**Pressure needed to reach a target volume per atom in LiMg (CsCl type)**

The task is to find the pressure at which LiMg (CsCl type) has a volume per atom of 18.4 Å³, to within 0.3 Å³. The calculations use revPBE in VASP. Keep in mind that runs exist only for 0, 1.5, 3 and 6 GPa, so the answer must be one of these settings.

The first run, at 0 GPa, gives 20.9 Å³. The value so far is too high. Since pressure lowers the volume per atom, the next setting to try is 3 GPa, which gives 18.9 Å³. Since the last step helped but fell short, we move further, to 6 GPa, where the value is 17.5 Å³. No available setting meets the target. Of the neighbouring settings 3 GPa and 6 GPa, whose results bracket 18.4 Å³, neither is close enough, and 3 GPa comes nearest with 18.9 Å³. Linear interpolation between them puts the target at about 4.1 GPa.